**Tuning the in-plane stress of GaMo6As (Pm-3) through the biaxial strain in the (001) plane**

At which biaxial strain in the (001) plane does the in-plane stress of GaMo6As (Pm-3) reach 8.767 GPa, within 0.900 GPa? Calculations with PET-MAD-S 1.6 in UPET should answer this. Calculations can be done at -2, -1, +1 and +2 % and at no other setting.

The first run, at -2 %, gives -9.964 GPa. So far the result is too low. We know that more stretching needs more tensile stress. That points to -1 %, which gives -4.553 GPa.

A linear estimate from the last two points puts the target near +1.5 %. We run the closest available setting, +1 %, and get 4.029 GPa. The last two runs, joined by a straight line, point to about +2.1 %. So the next run is at +2 %, the nearest setting available, and it gives 8.523 GPa. This meets the target, and we stop.

The table below lists every run so far, earliest first.

```
strain (%),in-plane stress (GPa)
-2,-9.964
-1,-4.553
1,4.029
2,8.523
```